Among 11 crystals that contain lead, one with a maximum zone-centre phonon frequency without LO shift of 316 cm⁻¹ (tolerance 20 cm⁻¹) is sought. The maximum zone-centre phonon frequency without LO shift is calculated candidate by candidate using PBEsol in SIESTA. For each candidate, the mean atomic mass is known in advance:

| candidate | structure | mean atomic mass (u) |
|---|---|---|
| Rb2PbClF6 | Fm-3m | 52.76 |
| La3Pb | Cu3Au type | 155.98 |
| MgSnPbTe3 | P3m1 | 122.17 |
| K4PbP2 | R-3m | 60.79 |
| Li3Pb | Fm-3m | 57.00 |
| NiCu2PbS4 | I-4 | 65.15 |
| K2PbClF6 | Fm-3m | 43.48 |
| TiNbPb2O6 | P4/mmm | 65.12 |
| GePbO2 | Cmc2_1 | 77.96 |
| Na2PbClF6 | Fm-3m | 40.26 |
| Li2CdPb | Heusler | 83.37 |

Among crystals that contain lead, a higher mean atomic mass has mostly gone with a lower maximum zone-centre phonon frequency without LO shift in earlier results. The search uses this to pick the next candidate.

The first calculation, for La3Pb, gives a maximum zone-centre phonon frequency without LO shift of 119 cm⁻¹. The value is below the target. The next candidate has a lower mean atomic mass: MgSnPbTe3, at 122.17 u, which gives 199 cm⁻¹. A straight line through the last two results puts the target at a mean atomic mass of about 72.72 u. Of the candidates left, GePbO2 comes nearest (77.96 u), and it gives 577 cm⁻¹. The result exceeds the target, so a crystal with a higher mean atomic mass is needed. Li2CdPb, with 83.37 u, gives 329 cm⁻¹. With this result the crystal sought has been found, and the search ends.